Using PET-MAD-S 1.6 in UPET, we calculate the minimum optical phonon frequency of 10 crystals of three elements one after the other until one reaches 39.9 cm⁻¹ within 6.0 cm⁻¹.

The following table gives, for every candidate, the volume per atom known from earlier calculations.

| candidate | volume per atom (Å³) |
|---|---|
| AlWS4 (C2/m) | 18.9 |
| GaBN2 (P3m1) | 8.6 |
| CaWSe4 (I4_1/a) | 27.5 |
| TaVN (P3m1) | 11.9 |
| InB3As4 (P-43m) | 17.1 |
| Ag2HgGe (F-43m) | 19.3 |
| Ti5WC3 (Cm) | 12.9 |
| Nb2SiC (R-3m) | 14.1 |
| ZrPtGe (half-Heusler) | 19.6 |
| PtSnTe4 (Imma) | 31.6 |

The choice of the next candidate follows a trend seen in earlier results for crystals of three elements: a larger volume per atom mostly comes with a lower minimum optical phonon frequency. We begin with GaBN2, which gives 266.9 cm⁻¹. This result is too high, so we turn to a crystal with a larger volume per atom: PtSnTe4, whose volume per atom is 31.6 Å³. It gives 45.0 cm⁻¹. The result meets the target of 39.9 cm⁻¹, so this crystal is the one sought.